This search looked among 13 crystals of space group I-4m2 for one with a band gap of 1.740 eV, within 0.100 eV. Candidates were calculated one after another using GFN1-xTB in tblite 0.8.0. The following table lists the mean atomic mass of each candidate, which was known before any calculation.

\begin{tabular}{lr}
\hline
candidate & mean atomic mass (u) \\
\hline
B7Sb2N5 & 27.8 \\
B7AsN6 & 16.8 \\
ZrTiSe4 & 75.8 \\
Si4Ge5Pb & 68.3 \\
Si6PbC7 & 32.8 \\
B7As2N5 & 21.1 \\
B3AsN2 & 22.6 \\
NbSi4C5 & 26.5 \\
B7PN6 & 13.6 \\
ZrSi6C7 & 24.6 \\
B3AsP2 & 28.2 \\
Si4Ge5Sn & 59.4 \\
B3PN2 & 15.2 \\
\hline
\end{tabular}

In earlier results for crystals of space group I-4m2, those with a higher mean atomic mass mostly had a smaller band gap, and this trend guided the search.

The first candidate was B7As2N5, with a band gap of 2.182 eV.

Since the value was too high, B3AsP2 was calculated next, as its mean atomic mass of 28.2 u was higher. The result was 1.749 eV.

This crystal satisfied the target within the tolerance, and no further candidates were checked.